Calculations with SevenNet-l3i5, performed in SevenNet, were used to establish at which thickness of a film with (11-20) faces the mean nearest-neighbour distance of Zn2CdSe2S (P3m1) came to 2.409 Å within a tolerance of 0.002 Å. Only the settings 4, 6, 8.1 and 10.1 Å were accessible to the calculations.

The search began at 4 Å, where the result was 2.380 Å. Since the first run already lay at an end of the range and fell below the target, the remaining choices lay on a single side. The search moved to 6 Å, where the result was 2.403 Å. Continuing in the same direction, the next calculation was carried out at 8.1 Å and gave 2.410 Å. As this was within the tolerance, the search stopped at that point.

The following table records every run in the sequence in which it was carried out.

| thickness (Å) | mean nearest-neighbour distance (Å) |
|---|---|
| 4 | 2.380 |
| 6 | 2.403 |
| 8.1 | 2.410 |